### Tuning the transverse speed of sound of Au (fcc) by share of Au replaced by Co

To see at which share of Au replaced by Co Au (fcc) attains a transverse speed of sound of 1.850 km/s, within 0.100 km/s, we run a sequence of calculations with PBE in VASP. It is worth stating the constraint explicitly: the only settings available for runs are 0, 25, 50, 75 and 100 %.

The first calculation is done at 100 %. It gives 3.387 km/s. With the first run at one end of the range and its value too high, there is only one direction left to search. 75 % comes next and yields 2.729 km/s.

If we draw a straight line through the last two points, it meets the target near 42 %. We take 50 %, the closest setting we have, and obtain 1.901 km/s. That meets the tolerance, and we can stop after three runs.